### Which of the crystals of space group C2/m that contain nitrogen has the required effective hole mass

Target: an effective hole mass of 0.41 mₑ, within 0.01 mₑ. Candidates: 14 crystals of space group C2/m that contain nitrogen. Method: r2SCAN in VASP, one crystal per run.

Previous calculations provide the minimum direct gap for every candidate:

```
candidate   minimum direct gap (eV)
Sc5Al3N8                      0.930
Sc3Al2N5                      1.833
TaZn2N3                       1.368
YSc2N3                        0.887
ScGa2In3N6                    1.962
HgN2                          1.189
Y2AlN3                        1.062
YScAl2N4                      2.112
Hf2N2O                        2.694
Y2Sc2GaN5                     1.640
Sc2AlGa2N5                    1.984
YSc4N5                        1.185
Sc5Al2N7                      1.362
Mg2TaN3                       1.888
```

We rely on a trend seen earlier for crystals of space group C2/m that contain nitrogen: where the minimum direct gap is larger, the effective hole mass is mostly larger as well. This helps decide which candidate comes next.

Run 1: Hf2N2O, giving 0.95 mₑ.

To bring the value down toward the target, we try a smaller minimum direct gap. YSc2N3, at 0.887 eV, gives 0.36 mₑ.

According to a straight line through the two most recent results, the target corresponds to a minimum direct gap of about 1.040 eV. The candidate closest to this value is Y2AlN3, with 1.062 eV, and it produces 0.38 mₑ.

A straight line through the last two results suggests a minimum direct gap near 1.324 eV. Sc5Al2N7, at 1.362 eV, is the nearest remaining candidate and yields 0.40 mₑ.

That result is within the tolerance, so this crystal is the one sought.